What pressure gives GaSb (zinc blende) a change in volume per atom of -3.52 %, within 0.40 %? PBEsol calculations in ABINIT provide the answer. Calculations are available only at 2, 4, 6 and 8 GPa.

The search starts at 8 GPa, which gives -11.10 %. Too low at the end of the range: the first run leaves only one side to search. Running 4 GPa next gives -6.46 %.

Through the last two results, a straight line meets the target at about 1.5 GPa, so the next run is at 2 GPa. It gives -3.58 %. This meets the target of -3.52 % within the tolerance after three runs.